## Locating a crystal of required transverse speed of sound among crystals that contain oxygen

Among 12 crystals that contain oxygen we look for a crystal whose transverse speed of sound is 1.2 km/s to within 0.1 km/s. Each candidate is calculated separately with SevenNet-0, using SevenNet. Earlier calculations have already determined the volume per atom of each candidate. These values are listed here.

```
candidate	volume per atom (Å³)
ScAlSnPbO6 (R3)	12.37
Zr4HfC2O3 (R-3m)	12.66
Si3CO8 (C2)	12.39
Ba3ZrNb2O9 (Cmmm)	14.69
Cs2CuAuO2 (C2/m)	29.18
La2NbVO8 (I-4)	14.19
CaLaTiAlO6 (F-43m)	11.37
YScP2O8 (I-4m2)	11.60
MgGeO3 (R-3)	10.10
MgZn2CdO4 (Cm)	13.44
Y2O3 (P-3m1)	13.91
HfGeO4 (P2_1)	25.62
```

For crystals that contain oxygen, earlier results suggest that a larger volume per atom usually comes with a lower transverse speed of sound, so the choice follows that trend.

First, ScAlSnPbO6 is calculated, with a transverse speed of sound of 3.0 km/s.

The last value is too high. Choosing a larger volume per atom leads to Cs2CuAuO2, with a volume per atom of 29.18 Å³, which gives 1.1 km/s.

Its result lies within the tolerance, so this is the crystal that was looked for.